To find which of 10 crystals that contain sulfur reaches a minimum direct gap of 2.30 eV within 0.10 eV, the candidates are calculated one by one with G0W0@PBE in VASP 6.6.1. Before these calculations, all structures were relaxed with PBEsol. For all candidates, the known mean atomic mass is given in the following table.

```
candidate  structure  mean atomic mass (u)
Al2S3           R-3c                 30.03
AlInS3      P6_3/mmc                 47.60
ZnBeS2           R3m                 34.63
InPS4            I-4                 45.67
MgTiBi2S6         R3                 68.25
AuCSN         P6_3mc                 63.76
BaSn2PbS4       C2/m                 88.77
BeS         wurtzite                 20.54
MgPbSeS        P-6m2                 85.63
Ge2TeS           R3m                 76.23
```

The choice of the next candidate draws on earlier results for crystals that contain sulfur: there, a higher mean atomic mass mostly accompanies a smaller minimum direct gap. The first candidate is MgTiBi2S6, with a minimum direct gap of 1.89 eV. The result is too low, so the next candidate should have a lower mean atomic mass: AuCSN, at 63.76 u, which gives 1.90 eV. Next comes AlInS3, chosen for its lower mean atomic mass of 47.60 u because the last result was too low, and it yields 2.24 eV. Here the tolerance is met, and this crystal is the one that was looked for.